### Finding the biaxial strain in the (0001) plane that gives LaYAl2O6 (R32) a chosen density

Here we look for the biaxial strain in the (0001) plane at which the density of LaYAl2O6 (R32) equals 5.795 g/cm³, within 0.010 g/cm³, based on MACE-MPA-0 calculations in MACE 0.3.16. Runs are available only at the following settings: -1.6, -0.8, 0, +0.8 and +1.6 %.

Starting at −0.8 %, the calculation gives 5.870 g/cm³. The value so far is too high. Since stretching a crystal usually lowers its density, the next setting to try is 0 %, and it gives 5.799 g/cm³. The result lies within the tolerance, and the search is finished.